Which of these 9 crystals of space group R-3m has a density of 7.727 g/cm³, within 0.200 g/cm³? We calculate the density one candidate at a time, using r2SCAN+rVV10 in the unnamed plane-wave code.

The search starts from the known mean atomic mass of each crystal, listed here.

| candidate | mean atomic mass (u) |
|---|---|
| CdCl2 | 61.1 |
| Cs2Sn2O3 | 78.7 |
| TiS2 | 37.3 |
| Y2GeI2 | 100.8 |
| AlSiS | 29.0 |
| PbBi2Te4 | 162.2 |
| AlIn3N4 | 53.4 |
| HfS2 | 80.9 |
| ZrS2 | 51.8 |

Earlier results for crystals of space group R-3m show that a higher mean atomic mass mostly goes with a higher density. This guides the choice.

We start with Y2GeI2. Result: 5.159 g/cm³.

The result is below target. We move to a higher mean atomic mass and pick PbBi2Te4 (162.2 u). Result: 7.747 g/cm³.

This crystal fits the target 7.727 g/cm³. The search ends here, after two runs.